We calculate the Debye temperature of 10 crystals that contain lanthanum one by one with MACE-MPA-0 in MACE 0.3.16 until one lands within 5 K of 315 K. Earlier calculations give the mean nearest-neighbour distance of each candidate, as listed below.

\begin{tabular}{lr}
\hline
candidate & mean nearest-neighbour distance (Å) \\
\hline
La2Al6AuPt (Cm) & 2.643 \\
LaAs (rock salt) & 3.102 \\
LaTa2AlO8 (C2) & 1.933 \\
LaYBr3Cl3 (P-6) & 2.935 \\
LaSi6 (P4/nbm) & 2.582 \\
La2Al4Ag3Au3 (Amm2) & 2.787 \\
LaGaGe (P-6m2) & 2.764 \\
LaRu2SbO6 (R3) & 2.112 \\
LaYAl2O6 (P-3m1) & 1.960 \\
La2TiSnO6 (R-3) & 2.116 \\
\hline
\end{tabular}

Within crystals that contain lanthanum, a larger mean nearest-neighbour distance mostly means a lower Debye temperature, as earlier results show. This trend steers the selection.

The first calculation, for La2TiSnO6, returns a Debye temperature of 272 K. Below target. Next comes LaTa2AlO8, with a smaller mean nearest-neighbour distance (1.933 Å), and the result is 391 K. A straight line through the last two results puts the target at a mean nearest-neighbour distance of about 2.050 Å. The closest remaining candidate is LaRu2SbO6, at 2.112 Å, and it gives 315 K. That value meets the target, which identifies this crystal and ends the search.